The volume per atom of Si (P6_3/mmc) as a function of strain along [1-100] under uniaxial stress

The question here: at what strain along [1-100] under uniaxial stress does the volume per atom of Si (P6_3/mmc) reach 20.49 Å³, within 0.01 Å³? We answer it with SCC-DFTB calculations in DFTB+ 25.1. Only the settings -1, -0.5, 0, +0.5 and +1 % can actually be computed here.

Our first calculation is at 0 %, and it gives 20.37 Å³.

The current value is too low. From physics, stretching a crystal usually gives it more volume, so the search moves on to +1 %. The result is 20.48 Å³. That meets the target, so we stop after two runs.